The question is which pressure gives Cs2SnCl6 (Fm-3m) a mean nearest-neighbour distance of 2.65 Å, within 0.01 Å. It was answered by calculations with PBEsol in VASP. Calculations are available only at the following settings: 0, 1.5, 3, 4.5 and 6 GPa.

The search begins at 1.5 GPa, which gives 2.69 Å.

The value so far is too high. Since pressure usually brings the atoms closer together, the next setting to try is 4.5 GPa, which gives 2.65 Å.

That meets the target within the tolerance, which ends the search after two runs.